## WMoO6 (Amm2): setting the in-plane stress by biaxial strain in the (001) plane

For WMoO6 (Amm2), we search for the biaxial strain in the (001) plane that gives an in-plane stress of -4.28 GPa, with a tolerance of 0.50 GPa. The calculations use PBEsol in the unnamed code. Calculations are limited to this set: -1.6, -0.8, +0.8 and +1.6 %.

Starting at -0.8 %, we obtain -2.29 GPa.
The result so far is too high. Since more stretching needs more tensile stress, the next run uses -1.6 %, which gives -4.56 GPa.
That is close enough to -4.28 GPa, and the search ends after two runs.
Between the runs, an interpolation puts exactly -4.28 GPa at roughly -1.501 %.